The goal is the strain along [100] under uniaxial stress at which ZnO (P4_2/mnm) has a volume per atom of 12.39 Å³, to within 0.01 Å³. Each run uses PBEsol in VASP. Runs are possible only at -2.25, -1.5, -0.75 and 0 %.

The first run, at 0 %, gives 12.41 Å³. So far the result is too high. We know that stretching a crystal usually gives it more volume. That points to -0.75 %, which gives 12.38 Å³.

That is within the tolerance, so no further run is needed. Total: two runs. By interpolation, the exact target of 12.39 Å³ lies at about -0.500 %.